## Searching crystals that contain chlorine for a wanted effective hole mass

The question is which of 14 crystals that contain chlorine reaches an effective hole mass of 2.328 mₑ within 0.080 mₑ. Each candidate gets its own PBE calculation in FLEUR MaX-R8.1. Earlier calculations give the following minimum direct gap for the candidates:

```json
[
  {"candidate": "Na2HCl (R-3m)", "minimum direct gap (eV)": 4.069},
  {"candidate": "Rb3BrCl2 (P-3m1)", "minimum direct gap (eV)": 4.547},
  {"candidate": "CuCl (zinc blende)", "minimum direct gap (eV)": 0.519},
  {"candidate": "InAgPCl (P3m1)", "minimum direct gap (eV)": 0.830},
  {"candidate": "RbPbCl3 (cubic perovskite)", "minimum direct gap (eV)": 2.186},
  {"candidate": "RbCdCl3 (cubic perovskite)", "minimum direct gap (eV)": 2.307},
  {"candidate": "Ag3AuCl4 (P-43m)", "minimum direct gap (eV)": 0.731},
  {"candidate": "SrAgSeCl (P4/nmm)", "minimum direct gap (eV)": 1.079},
  {"candidate": "RbSnCl3 (cubic perovskite)", "minimum direct gap (eV)": 0.930},
  {"candidate": "CsMgCl3 (P6_3/mmc)", "minimum direct gap (eV)": 5.121},
  {"candidate": "BaCl2 (fluorite)", "minimum direct gap (eV)": 5.628},
  {"candidate": "LiAg3Br2Cl2 (P4mm)", "minimum direct gap (eV)": 2.404},
  {"candidate": "CsNaCl2 (R-3m)", "minimum direct gap (eV)": 4.613},
  {"candidate": "KTlCl2 (P-3m1)", "minimum direct gap (eV)": 3.702}
]
```

Among crystals that contain chlorine, a larger minimum direct gap has mostly gone with a larger effective hole mass in earlier results, so I let that guide which candidate to try.

My first calculation is for CuCl. The result is 0.804 mₑ. The value falls short, so the next candidate is Rb3BrCl2, with the larger minimum direct gap of 4.547 eV. I get 1.565 mₑ. To bring the value up I go to a larger minimum direct gap: CsMgCl3 at 5.121 eV gives 2.367 mₑ. The result is close enough to 2.328 mₑ, which makes this the crystal I was after.